The search varies the shear strain between [1-100] and [0001] until the band gap of Ge (P6_3/mmc) matches 0.486 eV within 0.005 eV, using mBJ in VASP 6.6.1. Before these calculations, a relaxation with PBEsol fixed the crystal structures. Only the settings 0, +1.12, +2.25 and +3.38 % are available for this search.

The initial setting is 0 %, and the result is 0.599 eV. The first result, from a setting at the end of the range, lies above the target. The remaining settings all lie on one side, and the search picks +1.12 % from them. This run returns 0.543 eV. The last two runs, joined by a straight line, point to about +2.3 %. The search takes +2.25 %, the nearest available, and obtains 0.537 eV. The step went the right way and stopped short, so the run at +3.38 %, further along, follows and gives 0.489 eV. This meets the target of 0.486 eV within the tolerance, so no further run follows.